### Finding the biaxial strain in the (001) plane that gives Pb4SeS3 (Pm-3m) a set band gap

At which biaxial strain in the (001) plane does the band gap of Pb4SeS3 (Pm-3m) come to 0.326 eV, within 0.008 eV? We find out with PBE in CP2K 2026.2. The runs exist for -1.2, 0, +1.2 and +2.4 %, and for no other settings.

The first run, at 0 %, gives 0.409 eV. The value is too high. One run does not show which way to go, so we try −1.2 %. It gives 0.328 eV. This meets the target of 0.326 eV. The search ends.